Using PBEsol in Quantum ESPRESSO, I calculate the c-axis thermal expansion coefficient at 300 K of 8 crystals of space group P-3m1 that contain nitrogen one by one until one comes to 8.3 ×10⁻⁶/K, within 0.2 ×10⁻⁶/K.

Here is the bulk modulus of each candidate, as known from previous calculations.

```
candidate	bulk modulus (GPa)
Sc2AlN3	225.74
Al2GaN3	253.42
AlIn2N3	201.71
YSc2N3	195.64
ScIn2N3	190.49
SrZn2N2	123.96
GaIn2N3	192.60
Sc2GaN3	216.89
```

Among crystals of space group P-3m1 that contain nitrogen, earlier results show that a higher bulk modulus mostly comes with a smaller c-axis thermal expansion coefficient at 300 K. So I use the bulk modulus to decide which candidate to try.

For SrZn2N2, the first candidate, I get a c-axis thermal expansion coefficient at 300 K of 14.2 ×10⁻⁶/K. I need a lower value, so I go to a crystal with a higher bulk modulus. For Sc2AlN3, with 225.74 GPa, I get 8.2 ×10⁻⁶/K. This is the crystal I was after, which ends the search.